Calculations with r2SCAN+D4, run in VASP, are used to find the biaxial strain in the (001) plane that brings the minimum direct gap of Na2S (antifluorite) to 3.21 eV, allowing 0.01 eV either way. The choice is limited, as the calculations can be carried out only at -2, -1, 0, +1 and +2 %.

The opening run is made at 0 % and returns 3.17 eV. The result lies below the target. To learn which way to move, we need a second point, so the next run is at +2 %. It comes out at 3.04 eV. A linear estimate from the last two runs points to roughly -0.6 %, so the next run is at -1 %, the nearest available, giving 3.21 eV. Close enough to the target of 3.21 eV, that result ends the search.